The task is to find which of 11 crystals of four elements has a net spin moment per atom of 0.342 μB, within 0.050 μB. We calculate the net spin moment per atom one candidate at a time with optB86b-vdW in VASP 6.6.1.

The following table gives the density of states near the Fermi level of the candidates, taken from earlier calculations.

| candidate | structure | DOS within 0.2 eV of the Fermi level (states/eV per atom) |
|---|---|---|
| InCoAgPd | P3m1 | 0.9 |
| KVCu3S4 | P-43m | 0.5 |
| Ba2RuBO6 | Fm-3m | 0.4 |
| NbFeTe2Se2 | P-6m2 | 1.0 |
| CrFeNiCu | P4mm | 1.0 |
| Mn3GaCo3Sn | P4mm | 1.1 |
| FeNiPdPt | Pmmm | 0.9 |
| Ba2TiRuO6 | Fm-3m | 0.3 |
| ZnCrFeNi | P4mm | 1.4 |
| Ba2RuSnO6 | Fm-3m | 0.5 |
| CoNiPdPt | Pmmm | 1.4 |

For crystals of four elements, earlier results link a higher density of states near the Fermi level to a larger net spin moment per atom in most cases, and the search follows this trend. The first calculation, for Ba2RuSnO6, returns a net spin moment per atom of 0.212 μB. Below target. Next comes InCoAgPd, with a higher density of states near the Fermi level (0.9 states/eV per atom), and the result is 0.332 μB. This crystal meets the target of 0.342 μB, so the search ends after two runs.